There are 12 crystals with the spinel structure to choose from. We want a lattice parameter a of 8.610 Å, with a tolerance of 0.100 Å. Quantum ESPRESSO computes one candidate at a time with PBE. The following table shows the mean atomic mass for each candidate. These values are known in advance.

| candidate | mean atomic mass (u) |
|---|---|
| Sc2CdO4 | 38.0 |
| Al2CdSe4 | 68.9 |
| MgFe2O4 | 28.6 |
| Al2HgS4 | 54.7 |
| HfFe2O4 | 50.6 |
| ZnIn2S4 | 60.5 |
| Cr2CuO4 | 33.1 |
| Al2CdTe4 | 96.7 |
| Mg2SnO4 | 33.0 |
| Sc2MnS4 | 39.0 |
| LiTi2Te4 | 87.6 |
| ZnGa2O4 | 38.4 |

Earlier results for crystals with the spinel structure show a pattern. Those with a higher mean atomic mass mostly have a larger lattice parameter a. This guides the choice.

The first candidate is Sc2MnS4. Its lattice parameter a comes out as 10.602 Å. The value is too high. We choose MgFe2O4, whose mean atomic mass is lower, at 28.6 u. It returns 8.542 Å. The result meets 8.610 Å. So this crystal is the answer.